Using r2SCAN in VASP, we look for a crystal with a net spin moment per atom of 0.38 μB, within 0.09 μB, among 10 films with (111) faces. The candidates are calculated one by one. Before these calculations, all structures were relaxed with PBE.

The table below lists the density of states near the Fermi level for each candidate, taken from earlier calculations.

\begin{tabular}{lrrr}
\hline
candidate & crystal structure & film & DOS within 0.2 eV of the Fermi level (states/eV per atom) \\
\hline
Fe3Pt(111) & – & 9 Å, Fe at the surface & 1.164 \\
La2CeSn9(111) & – & 8 Å, La at the surface & 0.732 \\
CeY2Sn9(111) & – & 8 Å, Y at the surface & 0.696 \\
Co2Ir4P3(111) & – & 10 Å, Co at the surface & 0.583 \\
Fe3Pd(111) & Cu3Au type & 6.5 Å & 1.062 \\
Fe3Pt2Os3(111) & – & 9 Å, Os at the surface & 0.936 \\
Ni3Pd(111) & – & 8 Å, Ni at the surface & 0.976 \\
CeB6(111) & Pm-3m & 9.5 Å & 0.239 \\
FePd3(111) & Cu3Au type & 9.0 Å & 0.640 \\
VPt3(111) & Cu3Au type & 4.5 Å & 1.138 \\
\hline
\end{tabular}

For films with (111) faces, a higher density of states near the Fermi level mostly goes with a larger net spin moment per atom, according to earlier results. This helps us decide which candidate to try.

1. The first candidate is Fe3Pt(111), and its net spin moment per atom comes out as 2.36 μB.
2. Too high. Next is Co2Ir4P3(111), whose density of states near the Fermi level is lower, at 0.583 states/eV per atom. Its result is 0.36 μB.

At 0.36 μB, the result for Co2Ir4P3(111) meets the target of 0.38 μB. In total, two runs were made.